## Finding the share of Ni replaced by Ir that gives NiSi2 (fluorite) its desired bulk modulus

The aim here is to find the share of Ni replaced by Ir at which NiSi2 (fluorite) attains a bulk modulus of 160.02 GPa, to within 2.00 GPa. The answer comes from calculations with r2SCAN, run in VASP. Within this study, a crystal can be computed at 0, 25, 50 and 75 % only.

At 50 %, the starting point, the calculation returns 182.14 GPa. Because the value is above the target and its trend is not yet known, the next run is placed at 25 %. It gives 177.01 GPa. That moved in the right direction, though not sufficiently. Continuing to 0 % yields 159.53 GPa. This meets the target within the tolerance, and three runs were needed in all. Interpolation suggests that the precise value of 160.02 GPa lies at around 0.7 %.